# Selecting a crystal by band gap among crystals that contain yttrium

Task: among 12 crystals that contain yttrium, find one with a band gap of 3.244 eV (tolerance 0.100 eV). Method: r2SCAN, in VASP, one candidate per run. Mean nearest-neighbour distance of the candidates, from earlier calculations:

```json
[
  {"candidate": "YGaN2", "structure": "P-4m2", "mean nearest-neighbour distance (Å)": 2.073},
  {"candidate": "LuYZn17", "structure": "R3m", "mean nearest-neighbour distance (Å)": 2.589},
  {"candidate": "Y3TiO6", "structure": "P-62m", "mean nearest-neighbour distance (Å)": 2.063},
  {"candidate": "YGaAs2", "structure": "P-4m2", "mean nearest-neighbour distance (Å)": 2.580},
  {"candidate": "Y2BeP2S", "structure": "P-6m2", "mean nearest-neighbour distance (Å)": 2.390},
  {"candidate": "Y3Mg3Ag2Hg", "structure": "Amm2", "mean nearest-neighbour distance (Å)": 2.918},
  {"candidate": "YScIn2N4", "structure": "Cm", "mean nearest-neighbour distance (Å)": 2.296},
  {"candidate": "YScGa2O6", "structure": "P-3m1", "mean nearest-neighbour distance (Å)": 1.985},
  {"candidate": "La2YAlO6", "structure": "P3m1", "mean nearest-neighbour distance (Å)": 2.216},
  {"candidate": "Y6AlGaC2", "structure": "R-3m", "mean nearest-neighbour distance (Å)": 2.635},
  {"candidate": "Y2Si2O7", "structure": "C2/m", "mean nearest-neighbour distance (Å)": 1.741},
  {"candidate": "Y2GaInS6", "structure": "P-6m2", "mean nearest-neighbour distance (Å)": 2.531}
]
```

Trend for crystals that contain yttrium from earlier results: larger mean nearest-neighbour distance, mostly smaller band gap. The candidates are chosen accordingly.

1. Starting with LuYZn17, the band gap comes out as 0.000 eV.
2. Below the target, so the choice moves to a smaller mean nearest-neighbour distance. YScGa2O6 (1.985 Å) gives 3.288 eV.

The target is 3.244 eV, and this crystal meets it. Total: two runs.